Which of 11 crystals that contain indium has a formation energy of -0.870 eV/atom, within 0.050 eV/atom? The formation energy is calculated for one candidate at a time, with r2SCAN in VASP 6.6.1. Earlier calculations give the volume per atom for every candidate. These values are listed here.

\begin{tabular}{lrr}
\hline
candidate & structure & volume per atom (Å³) \\
\hline
Y2ScInN4 & Cmme & 13.422 \\
AlInSbP & Pmm2 & 27.248 \\
Ga2In4Sb3As3 & Pmn2\_1 & 29.767 \\
Al2InSb3 & I-4m2 & 31.314 \\
LiInSe2 & I4/mcm & 23.961 \\
In7Pt3 & Im-3m & 21.547 \\
LaInAu2O4 & C2/m & 17.152 \\
AlIn2SbN2 & P3m1 & 19.136 \\
ScInN2 & Pmn2\_1 & 15.068 \\
AlGaIn2P4 & P-42m & 22.888 \\
AlIn4As4P & Imm2 & 26.661 \\
\hline
\end{tabular}

Among crystals that contain indium, a larger volume per atom mostly goes with a higher formation energy. This is known from earlier results. The search uses it to pick candidates.

Al2InSb3 is calculated first. It gives -0.239 eV/atom. The value is too high, so the search moves to a smaller volume per atom. LiInSe2 has 23.961 Å³, and its result is -0.874 eV/atom. This is the crystal the search was for. The search ends.